Goal: find the biaxial strain in the (010) plane at which the mean nearest-neighbour distance of PdPtSi2 (P2_1/m) reaches 2.416 Å, within 0.001 Å. We run PBEsol calculations in the unnamed code. The setup allows runs at -3, -2, -1 and 0 % and at no other settings.

We start at 0 % and get 2.424 Å.
The current value is too high. Because stretching a crystal usually moves its atoms apart, the search continues with -2 % and gets 2.409 Å.
The linear estimate from the last two runs points to -1.1 %. We run at -1 %, the closest setting we have, and get 2.416 Å.
The result falls within the tolerance, and the search ends.